## Matching a target shear modulus among crystals that contain antimony

Among 10 crystals that contain antimony, one with a shear modulus of 128.67 GPa, within 1.00 GPa, was sought. Candidates were calculated one after another with PET-MAD-S 1.6, using UPET 0.3.1.

The mean nearest-neighbour distance of each candidate, known from earlier calculations, was as follows.

| candidate | structure | mean nearest-neighbour distance (Å) |
|---|---|---|
| B5SbAsP3 | R3m | 2.0028 |
| AlGa7Sb4As4 | Pm | 2.5188 |
| ZnSnSbAs | I2_12_12_1 | 2.5638 |
| Ga6Sb4AsP | Cm | 2.4895 |
| Al12Sb2As9P | Pm | 2.4605 |
| Al2GaBSb4 | Cm | 2.4806 |
| CdSiSb2 | P3m1 | 2.6280 |
| RbK2Au3Sb2 | R3m | 3.0474 |
| Cs2BiSbTe4 | C2/m | 3.3129 |
| Al3GaSb2As2 | Pmm2 | 2.5330 |

The search was guided by a trend seen earlier for crystals that contain antimony: where the mean nearest-neighbour distance was larger, the shear modulus was mostly lower.

The calculation for ZnSnSbAs, the starting candidate, gave 27.43 GPa. The value lay below the target, so B5SbAsP3, with a smaller mean nearest-neighbour distance (2.0028 Å), followed. It gave 128.59 GPa. This was the crystal sought, and the search ended after two runs.